Which of 13 crystals of three elements has a maximum zone-centre phonon frequency without LO shift of 197 cm⁻¹, within 20 cm⁻¹? I calculated the maximum zone-centre phonon frequency without LO shift with PET-MAD-S 1.6 in UPET 0.3.1, one candidate at a time. The table below lists the mean nearest-neighbour distance for every candidate, taken from earlier calculations.

```
candidate  structure  mean nearest-neighbour distance (Å)
Si5GeC2           Cm                               1.9255
Cd5TeSe4       I-4m2                               2.6799
AlInO3      P6_3/mmc                               1.9382
Pb7Se5S2        Immm                               3.0379
NbSiC         P4/nmm                               1.9361
YSc4N5          R-3m                               2.2740
SrZrN2          R-3m                               2.3674
TaNb2P3       I4/mmm                               2.4846
ZrNbC            R3m                               2.2203
HfSiSe        P4/nmm                               2.6688
YSc2F9          Cmmm                               2.0313
ZnAg2Sn      Heusler                               2.9003
Al4SbAs3        Amm2                               2.4909
```

In earlier results for crystals of three elements, a larger mean nearest-neighbour distance is mostly paired with a lower maximum zone-centre phonon frequency without LO shift. I used that pattern to decide which candidate to try. The search opens with TaNb2P3, whose maximum zone-centre phonon frequency without LO shift turns out to be 372 cm⁻¹. Since the value is too high, I chose Cd5TeSe4, with a mean nearest-neighbour distance of 2.6799 Å, which is larger. The result is 190 cm⁻¹. This is the crystal I was looking for, and the search ends after two runs.